Identification of a crystal with a target formation energy among crystals that contain silicon

Calculations with PBEsol in VASP 6.6.1 are used to search 15 crystals that contain silicon for one with a formation energy of −2.92 eV/atom, within 0.10 eV/atom. Only one candidate is calculated at a time.

The table below lists the mean nearest-neighbour distance of the candidates, taken from earlier calculations.

```
candidate	mean nearest-neighbour distance (Å)
SiGeC2O8 (P1)	1.4561
Zr4Ag4Si5Ge3 (I-42m)	2.6906
Si3GeO8 (P2/m)	1.7917
Ti2WSi3Ge3 (C2)	2.5780
SiO2 (Pccn)	1.6159
TaNbSiC (Pmm2)	2.3451
Si7Ge (P-43m)	2.3621
Si5C (P3m1)	2.1244
ZnCdSi2O6 (C2/c)	1.7298
Si6Ge7Sn (R3m)	2.4088
Pd2Ir2Si3Ge (Pm)	2.4213
Ni4PdPt3Si8 (Pm)	2.3297
ZrSiGeC (P3m1)	2.0910
SiGeSn2O8 (I-4m2)	1.7616
NiIrSi2 (P4mm)	2.3546
```

The selection is guided by earlier results for crystals that contain silicon, in which a larger mean nearest-neighbour distance mostly accompanies a higher formation energy. A first calculation is made for Si6Ge7Sn, giving 0.05 eV/atom. This is too high, so a crystal with a smaller mean nearest-neighbour distance is taken next: SiO2, whose mean nearest-neighbour distance is 1.6159 Å. It gives −2.87 eV/atom. This crystal is therefore the one sought, and the search is ended.